Screening of crystals that contain aluminium for a chosen effective hole mass

Target: an effective hole mass of 0.493 mₑ, within 0.060 mₑ. Candidates: 8 crystals that contain aluminium. Each is calculated in turn with v2-sregTM in VASP. The crystal structures had been relaxed with r2SCAN before these calculations.

Known values of the band gap from earlier calculations are listed for all candidates.

```
candidate,band gap (eV)
Mg2AlAgS4 (I-42m),2.63
CaMgAlAgS4 (I-4),2.40
LiAl3As2Se2 (P-4m2),2.04
Al3AuAs2Se2 (P-4m2),0.92
Al3CuAs2Se2 (P-4m2),1.21
Sc2AlGaN4 (P3m1),2.83
Al5SbAs4 (Imm2),1.06
Ca2AlAgS4 (I-42m),2.14
```

The choice of candidates relies on earlier results for crystals that contain aluminium. There, the effective hole mass mostly rises with the band gap. Those with a larger band gap mostly have a larger effective hole mass.

1. First, Sc2AlGaN4 is tried. Its effective hole mass is 3.542 mₑ.
2. The value lies above the target. So the next candidate should have a smaller band gap. Al3AuAs2Se2 is chosen, at 0.92 eV. Its result is 0.359 mₑ.
3. Linear estimate: band gap of about 1.00 eV. Nearest remaining candidate: Al5SbAs4, at 1.06 eV. Result: 0.356 mₑ.
4. The step to Al5SbAs4 went the wrong way. The band gap is therefore not the only factor. Since the value is too low, Al3CuAs2Se2 follows. Its band gap of 1.21 eV is larger. The calculation gives 0.498 mₑ.

The condition is fulfilled by this crystal. No further candidates are examined.